## NbVO4 (I-4m2): adjusting strain along [001] under uniaxial stress to reach a wanted volume per atom

The aim here is a volume per atom of 12.34 Å³ for NbVO4 (I-4m2), accurate to 0.01 Å³, and the setting to vary is the strain along [001] under uniaxial stress. All runs use PBE in VASP. We should keep in mind that runs can only be made at the following settings: -2.25, -1.5, -0.75 and 0 %.

Starting at -1.5 %, we find 12.29 Å³. The value so far is too low. Since stretching a crystal usually gives it more volume, the next setting should lie on the side this indicates, and so we take 0 %, which gives 12.38 Å³. A linear estimate from the last two runs puts the target at roughly -0.67 %. The nearest setting is -0.75 %, which gives 12.34 Å³. With 12.34 Å³ at -0.75 %, the target is met. In total we needed three runs.

For reference, all of these runs are collected here in the order they were carried out.

```
strain (%)  volume per atom (Å³)
-1.5                       12.29
0                          12.38
-0.75                      12.34
```